**A survey of crystals of space group P-3m1 for a prescribed maximum zone-centre phonon frequency without LO shift**

The aim here is to identify, among 13 crystals of space group P-3m1, a crystal whose maximum zone-centre phonon frequency without LO shift equals 215 cm⁻¹ within 30 cm⁻¹. Candidates are calculated one after another with LDA in SIESTA. For each candidate, the mean atomic mass is already available and is listed below.

```
candidate,mean atomic mass (u)
Al6Co2Ni,38
Sc2Pb2Se5,100
Li2GaBiO4,45
K2PtC2,59
GaAu2BiO4,92
ZrHfSe4,98
AlIn2As3,80
ZrTi2N3,38
Ga2Ge2S5,49
ZrHfS4,66
ZrHfSe2S2,82
PtSb2,146
CaMg2Bi2,101
```

Previous results for crystals of space group P-3m1 indicate that the maximum zone-centre phonon frequency without LO shift is mostly lower where the mean atomic mass is higher. This relation informs the selection.

The first calculation, for PtSb2, gives a maximum zone-centre phonon frequency without LO shift of 156 cm⁻¹.

This result is too low, so a crystal with a lower mean atomic mass is taken next: CaMg2Bi2, with a mean atomic mass of 101 u. It gives 241 cm⁻¹.

The result matches the target of 215 cm⁻¹, so this crystal is the one sought.